# Screening crystals with the half-Heusler structure for a target minimum optical phonon frequency

Goal: a minimum optical phonon frequency of 156.00 cm⁻¹, within 5.00 cm⁻¹, among 12 crystals with the half-Heusler structure. Method SevenNet-0, program SevenNet, one crystal per run.

Bulk modulus for each candidate, from earlier calculations:

| candidate | bulk modulus (GPa) |
|---|---|
| LiMgBi | 32.55 |
| KInPd | 31.27 |
| YRuBi | 84.10 |
| TiAlCu | 107.44 |
| ZrCoP | 165.76 |
| LuHgSn | 65.42 |
| AlInPd | 90.90 |
| MgCuBi | 58.24 |
| AlGaAu | 83.45 |
| KInIr | 41.95 |
| MgHgBi | 44.85 |
| MnNiAs | 88.74 |

The choice of candidates relies on earlier results for crystals with the half-Heusler structure, in which a higher bulk modulus has mostly come with a higher minimum optical phonon frequency. Start with LiMgBi: 103.39 cm⁻¹. To bring the result up, LuHgSn is calculated next, with a higher bulk modulus of 65.42 GPa. It gives 95.27 cm⁻¹. Against the heuristic: LuHgSn is further from the target. Bulk modulus is not all that counts. Continuing. To bring the result up, TiAlCu is calculated next, with a higher bulk modulus of 107.44 GPa. It gives 264.21 cm⁻¹. Estimate by straight line: bulk modulus ≈ 80.53 GPa. Next AlGaAu (83.45 GPa): 137.08 cm⁻¹. From the last two results, linearly, target at bulk modulus ≈ 87.02 GPa. MnNiAs comes closest with 88.74 GPa and gives 156.73 cm⁻¹. This is the crystal sought. Search closed.